# Tuning the volume per atom of TiWO5 (Amm2) by biaxial strain in the (001) plane

Using UPET and PET-OMat-S, a series of runs was performed on TiWO5 (Amm2) to locate the biaxial strain in the (001) plane at which its volume per atom equals 13.009 Å³ within 0.030 Å³. Results can be obtained at -3.6, -2.4, -1.2 and 0 %, but not at intermediate or further settings.

The first run, at 0 %, gives 13.443 Å³. The result up to this point is too high. Given that stretching a crystal usually gives it more volume, the setting -1.2 % is taken next, and it gives 13.217 Å³. Fitting a straight line to the two most recent points suggests about -2.3 %. The closest setting that can be used is -2.4 %, where the result is 12.993 Å³. At -2.4 %, the result of 12.993 Å³ is close enough to 13.009 Å³, and the search is complete.